The aim is to find the thickness of a film with (110) faces at which the band gap of Li2O (antifluorite) equals 3.434 eV to within 0.007 eV. Calculations were performed with PBE in VASP. Within this data set, the setting takes the values 4.9, 8.2, 11.5 and 14.7 Å only.

The first run, at 14.7 Å, gives 3.449 eV. A value that is too high at the very end of the range leaves only the settings on one side to be tried, and the search accordingly moved to 8.2 Å, where the result was 3.350 eV. The target lies between the results at 8.2 Å and 14.7 Å, so the next run was made at 11.5 Å, which gives 3.432 eV. With this result inside the tolerance, the search is complete. It required three runs.